To find the biaxial strain in the (001) plane that brings the mean nearest-neighbour distance of Sr2TiMnO6 (P4/mmm) to 2.0958 Å within 0.0010 Å, runs with SevenNet-l3i5 in SevenNet are made at several settings. Runs could be performed at -1.6, -0.8, 0, +0.8 and +1.6 % and at no other settings.

The search begins at 0 %, which gives 2.1027 Å. The value so far was too high. Since stretching a crystal usually moves its atoms apart, the next run moved to -1.6 %, which gave 2.0877 Å. On a straight line through the two latest results, the target falls at about -0.74 %, and the run at -0.8 %, the nearest available setting, gives 2.0953 Å. That result is within the tolerance, and no further runs were needed.